## Setting the volume per atom of CdTe (zinc blende) by varying the pressure

At which pressure does the volume per atom of CdTe (zinc blende) come to 33.9 Å³, within 0.2 Å³? This is determined with LAK in VASP. No settings other than 0, 1.5, 3 and 4.5 GPa were considered in the runs.

A first run at 0 GPa gives 37.5 Å³. The result is too high, and pressure lowers the volume per atom. The next setting is therefore 1.5 GPa, for which 36.1 Å³ is obtained. From the last two runs, a straight line suggests about 3.9 GPa. The closest setting available is 4.5 GPa, which yields 34.0 Å³. This result lies within the tolerance, so no further runs are made.

The table below gives every run in the order performed.

\begin{tabular}{lr}
\hline
pressure (GPa) & volume per atom (Å³) \\
\hline
0 & 37.5 \\
1.5 & 36.1 \\
4.5 & 34.0 \\
\hline
\end{tabular}